For Ni (fcc), the task is to tune the share of Ni replaced by Pd until the maximum atomic spin moment is 0.77 μB, within 0.01 μB. Each setting is calculated with PBE in GPAW 26.7.0. Before these calculations, the structures had already been relaxed with PBEsol. The setup allows runs at 0, 25, 50 and 75 % only, and nothing in between.

A first run at 0 % yields 0.67 μB. The first run already used the setting at the end of the range, and its value came out too low. Only settings on one side remain, so the next run used 25 %, which gave 0.73 μB. Drawing a straight line through the last two results puts the target at roughly 42 %. The next run was therefore at 50 %, the nearest available setting, and gives 0.77 μB. This lies close enough to the target value of 0.77 μB, so no further runs are needed.

The table below lists all runs described above, in the order in which they were made.

| share replaced (%) | max. spin moment of an atom (μB) |
|---|---|
| 0 | 0.67 |
| 25 | 0.73 |
| 50 | 0.77 |